# Tuning the density of AlAs (zinc blende) by varying the pressure

We look for the pressure that brings the density of AlAs (zinc blende) to 4.011 g/cm³, with a tolerance of 0.008 g/cm³, using GFN1-xTB calculations in tblite. Calculations are possible at 0, 1, 2 and 3 GPa, but not at any setting in between.

The first calculation is made at 0 GPa and gives 3.899 g/cm³. At this stage the value is too low. We know that pressure raises the density, so we move to 2 GPa and obtain 4.006 g/cm³. This is within the tolerance, so the search stops here.